The question: which of 9 crystals of space group R3m has a formation energy of -0.091 eV/atom, within 0.020 eV/atom? The formation energy is calculated with LDA in the unnamed code, one candidate at a time. Previous calculations already give one property for each candidate. That property is the volume per atom. The table shows it.

```
candidate,volume per atom (Å³)
GaAgSO,13.6
ZnCd3Te3Se,29.8
AlGa4In3Sb8,30.0
GaIn3SbP3,25.3
GaInSeS,24.0
In5As3P2,26.3
TiTa3C3,11.6
Ga5As3P2,21.0
Al5As3P2,21.4
```

Earlier results for crystals of space group R3m show a trend. Those with a larger volume per atom mostly have a higher formation energy. We use this to guide the choice.

The search begins with GaInSeS, which gives -0.565 eV/atom. We are below the target. We pick a crystal with a larger volume per atom. That is AlGa4In3Sb8, with 30.0 Å³, and it gives -0.082 eV/atom. This is the crystal we wanted. No further candidates are needed.